A search among crystals of space group I4/mcm for a given density

Which of 8 crystals of space group I4/mcm has a density of 7.663 g/cm³, within 0.200 g/cm³? The density is calculated with PBEsol in VASP, one candidate at a time. Already available is the mean atomic mass of every candidate, as shown below.

| candidate | mean atomic mass (u) |
|---|---|
| Fe5SiB2 | 41 |
| PbS2 | 90 |
| Zr2Cu | 82 |
| Hf2Al | 128 |
| W2Si | 132 |
| LuYO3 | 62 |
| CuBi2 | 161 |
| K3ZnH5 | 21 |

Earlier results show a trend for crystals of space group I4/mcm. Those whose mean atomic mass is higher mostly have a higher density, and this guides the selection.

First, Fe5SiB2 is calculated. Its density is 7.291 g/cm³. The result falls short of the target. Moving to a higher mean atomic mass, we take LuYO3 (62 u), which gives 7.752 g/cm³. With this result the crystal in question is found, after two runs.